We want the biaxial strain in the (11-20) plane at which MgSiO3 (R-3) has a strain normal to the plane of 1.65 %. A deviation of up to 0.20 % is acceptable. The calculations use PBEsol in VASP. The allowed settings are -3, -1.5, +1.5 and +3 %, and no others.

Step 1: run at +1.5 %. The value is -0.79 %. Physics helps here: a crystal that is stretched in a plane usually gets thinner across it. The current value is too low. So we move to -3 %. Its result is 1.71 %. The tolerance is met. The search took two runs.